**Screening crystals of three elements for a target effective hole mass**

Among 15 crystals of three elements, a crystal with an effective hole mass of 1.030 mₑ, within 0.100 mₑ, was sought. Candidates were calculated one after another using LDA in SIESTA. All structures used here had been relaxed beforehand with PBE. Earlier calculations had already given band gap for every candidate. These values are listed below.

| candidate | band gap (eV) |
|---|---|
| LiZnN (P-43m) | 0.8 |
| BePdF6 (R-3) | 1.2 |
| Rb4SeS4 (P-43m) | 1.4 |
| LiNbS3 (R3c) | 0.7 |
| YAl5N6 (P3m1) | 2.5 |
| HfPbO3 (P4/mbm) | 2.1 |
| ScInN2 (P-3m1) | 0.6 |
| ZrTiO4 (I4_1/amd) | 3.2 |
| Mg3PN (Pnma) | 1.6 |
| Ga5As2P3 (R3m) | 0.7 |
| MgZn4O5 (Cm) | 1.2 |
| ZnGa2Se4 (I-42m) | 0.8 |
| GaAlAs2 (R3m) | 0.6 |
| MnPbS2 (C2/m) | 0.4 |
| YScO3 (P2/m) | 3.4 |

The choice was guided by earlier results for crystals of three elements: in most of them, a larger band gap came with a larger effective hole mass.

The first candidate was ZrTiO4, with an effective hole mass of 3.073 mₑ. To bring the value down toward the target, HfPbO3 was taken next for its smaller band gap of 2.1 eV. The result was 1.039 mₑ. The tolerance was met with this crystal, and the search ended.